The question is which biaxial strain in the (0001) plane brings the minimum direct gap of AlInO3 (R32) to 3.635 eV, within 0.010 eV. Runs with r2SCAN in VASP are used to find it. Each crystal structure had first been relaxed using PBEsol. The calculations are available only at the following settings: -0.5, 0, +0.5 and +1 %.

A first calculation is made at 0 %. It yields 3.546 eV. The value falls short of the target. A second setting, -0.5 %, is tried to see how the result responds. It gives 3.641 eV.

The result meets the target of 3.635 eV within the tolerance. No further run is needed, and the search ends after two runs. Interpolation between the calculated points gives about -0.468 % for exactly 3.635 eV.